### Which strain along [11-20] under uniaxial stress gives NdIr3B2 (P6/mmm) the wanted uniaxial stress

The question is at which strain along [11-20] under uniaxial stress the uniaxial stress of NdIr3B2 (P6/mmm) reaches 6.60 GPa, within 0.80 GPa. I answered it with MACE-MPA-0 calculations in MACE 0.3.16. We can only run the calculations at -2.4, -1.2, +1.2 and +2.4 %.

The first setting is -2.4 %. The result is -8.43 GPa. The value so far is too low. Since more stretching needs more tensile stress, the next run was +1.2 %, which gave 3.67 GPa.

A linear estimate through the last two runs gives about +2.1 %. +2.4 % is the nearest setting there, with 6.97 GPa. This lies within the tolerance of the target, which ends the search.